### Searching films with (100) faces for a wanted electron affinity

We looked for a crystal among 11 films with (100) faces whose electron affinity is 4.7 eV, with a tolerance of 0.2 eV. Each candidate was calculated in turn with PBEsol in GPAW. For each candidate, the band gap is known from previous calculations:

| candidate | crystal structure | film | band gap (eV) |
|---|---|---|---|
| Sc2TeSe2(100) | I-4m2 | 8.2 Å | 0.293 |
| ZrSiGe2O8(100) | Cmmm | 9.3 Å | 0.958 |
| IrSbTe(100) | Pca2_1 | 16.0 Å | 0.235 |
| KC(100) | Immm | 9.3 Å | 2.960 |
| Ca4P2O(100) | I4/mmm | 4.5 Å | 1.115 |
| BaClF(100) | P4/nmm | 10.9 Å | 4.992 |
| SiSn(100) | Pmm2 | 10.5 Å, H-capped | 0.906 |
| ZnSiN2(100) | Pna2_1 | 10.5 Å | 2.077 |
| Al4BSb5(100) | Imm2 | 8.4 Å | 0.462 |
| Zn2HgSeS2(100) | Imm2 | 7.9 Å | 1.541 |
| Al2BP3(100) | I-4m2 | 3.6 Å | 1.311 |

Earlier results for films with (100) faces show that those with a larger band gap mostly have a smaller electron affinity. We used this to guide which candidate to try.

1. For Al4BSb5(100), our first candidate, we get an electron affinity of 4.4 eV.
2. Since this is too low, the next candidate should have a smaller band gap. We chose IrSbTe(100) (0.235 eV) and got 4.6 eV.

So this is the crystal we were looking for.